The shortest interatomic distance of ZrGe (Pnma) depends on the pressure. We look for the pressure at which it equals 2.61 Å, within 0.01 Å. All runs use PBE in the unnamed plane-wave code. The calculations are limited to the settings 0, 3, 7, 15, 30, 50 and 75 GPa.

At 15 GPa, the calculation gives 2.56 Å. Physics helps here: pressure usually brings the atoms closer together. The current value is too low. So we move to 0 GPa. Its result is 2.67 Å. A linear estimate from the last two runs gives about 8.2 GPa. The nearest setting we can use is 7 GPa. There the value is 2.61 Å. The tolerance is met. The search took three runs.